Locating the biaxial strain in the (010) plane at which ZrMnAu (C2/m) reaches the wanted density of states near the Fermi level

This search fixes the biaxial strain in the (010) plane for which ZrMnAu (C2/m) reaches a density of states near the Fermi level of 0.809 states/eV per atom, give or take 0.006 states/eV per atom. Calculations: PBEsol, VASP 6.6.1. The only settings we can calculate are -3, -2, -1 and 0 %.

We begin with -2 %, which yields 0.864 states/eV per atom. Above target, direction unknown. Second run at -1 %: 0.828 states/eV per atom.

The last step goes the right way but not far enough. We move on to 0 % and get 0.806 states/eV per atom. That is within the tolerance. The search takes three runs in total.

Here are the runs from this entry, in the order they ran.

| strain (%) | DOS within 0.2 eV of the Fermi level (states/eV per atom) |
|---|---|
| -2 | 0.864 |
| -1 | 0.828 |
| 0 | 0.806 |